Finding the strain along [001] under uniaxial stress that gives Sc2TeO2 (I4/mmm) a chosen transverse strain

At what strain along [001] under uniaxial stress is the transverse strain of Sc2TeO2 (I4/mmm) equal to 0.30 %, within 0.03 %? PBE calculations in CP2K 2026.2 give the answer. The search is limited to -2, -1, +1 and +2 %, as runs at other settings are not possible.

Starting at +2 % gives −0.26 %. The value so far is too low. Since a crystal that is stretched in one direction usually shrinks across it, the next setting is −1 %. It gives 0.15 %.

By a straight line through the last two points, the target lies at about −2.1 %. −2 % is the nearest setting and gives 0.31 %. This is within the tolerance of the target, so the search ends.